**On the Young's modulus of crystals that contain arsenic and the choice of a crystal with a set value**

The question is which of 13 crystals that contain arsenic has a Young's modulus of 106.3 GPa, within 3.0 GPa. The Young's modulus is calculated with PBEsol in the unnamed plane-wave code, one candidate at a time. The table below lists the candidates together with their mean nearest-neighbour distance, taken from earlier calculations.

| candidate | structure | mean nearest-neighbour distance (Å) |
|---|---|---|
| Ga5AsP4 | Imm2 | 2.36 |
| In5As4P | Imm2 | 2.60 |
| Al2AsP | Pmn2_1 | 2.39 |
| AlGa3In2As6 | P3m1 | 2.48 |
| AlGa2As3 | I-4m2 | 2.45 |
| AlWAsC | P3m1 | 2.13 |
| K2ZnCdAs2 | P-6m2 | 2.86 |
| Al2GaInSbAs3 | Cm | 2.50 |
| Ga4SbAs2P | R3m | 2.44 |
| TaMoAsC | P3m1 | 2.31 |
| Al4SbAs2P | R3m | 2.45 |
| In2CuAsSe2 | I-4m2 | 2.51 |
| Al5AsP4 | Imm2 | 2.38 |

The choice was guided by earlier results for crystals that contain arsenic, in which a larger mean nearest-neighbour distance usually accompanied a lower Young's modulus. A calculation for Al5AsP4, the first candidate, yields 113.3 GPa. As the value is above the target, Al2AsP is chosen next for its larger mean nearest-neighbour distance of 2.39 Å, and it gives 108.3 GPa. This crystal is therefore the one that was sought, and the search ended there.